## Finding the pressure at which GeO2 (rutile) reaches the wanted minimum direct gap

To see where the minimum direct gap of GeO2 (rutile) comes to 4.15 eV within 0.03 eV, I varied the pressure and calculated each case with G0W0@LDA in ABINIT 10.8.3. The crystal structures I started from were relaxed with PBEsol. Any run I do has to be at one of 0, 2.5, 5, 7.5 and 10 GPa, as no other settings are possible.

The first calculation was at 0 GPa. It came out at 3.66 eV. The value from my first run was too low, and that run had used the last setting available in that direction. That left one side only, so I tried 2.5 GPa and got 3.83 eV. A linear estimate from the two latest runs gives about 7.2 GPa. The nearest available setting is 7.5 GPa, and there the result was 4.15 eV. This meets the target of 4.15 eV within the tolerance, and I ended the search after three runs.